Target: uniaxial stress of PbClF (P6_3/mmc) equal to 0.15 GPa, within 0.03 GPa. The strain along [0001] under uniaxial stress needed is found from PBE calculations in CP2K. Calculations can be carried out at -1, -0.5, +0.5 and +1 % and at no other settings.

The search begins at −1 %, which gives −0.33 GPa.

The value so far is too low. Since more stretching needs more tensile stress, the next setting was taken on the side this indicates: +0.5 %, which gave 0.17 GPa.

This falls within the tolerance, so no further settings were tried.